We look among 11 crystals of space group C2 for one with a band gap of 4.4 eV, within 0.2 eV. The candidates are calculated one after the other with LAK, using VASP 6.6.1. Before these calculations, the structures were relaxed with r2SCAN.

As a guide, the table below shows the mean atomic mass of each candidate, known beforehand.

```
candidate    mean atomic mass (u)
Mg2CdHg3Te6                   127
Ta2Nb4CN2                      86
Hg6TeS5                       124
La2TaNbO8                      57
HfTiSi2Ge2                     71
TiSeS                          53
Ge2Se3S                        69
Ta3Si2Ge4                      99
Sc2TaNbO8                      41
V4Pd5Pt3                      110
Ti2GeO6                        29
```

Within crystals of space group C2, earlier calculations suggest that a higher mean atomic mass usually comes with a smaller band gap. That tendency guides which candidate is tried next.

The search begins with Mg2CdHg3Te6, for which the calculation gives 0.8 eV. That is too low, so the next candidate is a crystal with a lower mean atomic mass: Ge2Se3S, whose mean atomic mass is 69 u. It gives 2.4 eV. The result is below the target. We therefore move to a lower mean atomic mass and take Sc2TaNbO8 (41 u), which gives 3.9 eV. The last two results, taken on a straight line, point to a mean atomic mass of about 32 u. We therefore take Ti2GeO6, whose mean atomic mass of 29 u is nearest, and obtain 4.5 eV. That matches the target, 4.4 eV, and the search ends here.